At which thickness of a film with (001) faces does the work function of SbO2 (C2/c) reach 6.56 eV, within 0.01 eV? We answer this with r2SCAN calculations in VASP. Calculations are available only at 6.5, 9.1, 11.7 and 14.3 Å.

A first calculation at 9.1 Å yields 6.60 eV. This is too high, and one run does not show the direction, so a second run follows at 11.7 Å. It gives 6.62 eV. Reversing direction to 6.5 Å yields 6.57 eV. The result lies within tolerance, so the search stops after three runs.

Below, each run is listed in the order in which it was made.

| thickness (Å) | work function (eV) |
|---|---|
| 9.1 | 6.60 |
| 11.7 | 6.62 |
| 6.5 | 6.57 |